### Finding the biaxial strain in the (110) plane that gives Na2O (antifluorite) the wanted minimum direct gap

This search concerns Na2O (antifluorite). We want the biaxial strain in the (110) plane at which its minimum direct gap is 3.45 eV, within 0.01 eV. All runs use HSE06@PBE in GPAW. The crystal structures were relaxed beforehand with another method, PBEsol. You can run the calculation at 0, +0.8, +1.6 and +2.4 %, but at no other setting.

Run 1 is at 0 %. We get 3.51 eV. The first setting was at the edge of the range. Its result is too high. The remaining settings all lie on one side of it. Next comes +1.6 %, which gives 3.38 eV. A linear estimate from the last two runs gives about +0.74 %. The nearest setting available is +0.8 %. There we get 3.45 eV. We are close enough to 3.45 eV now, so we stop. In total we made three runs.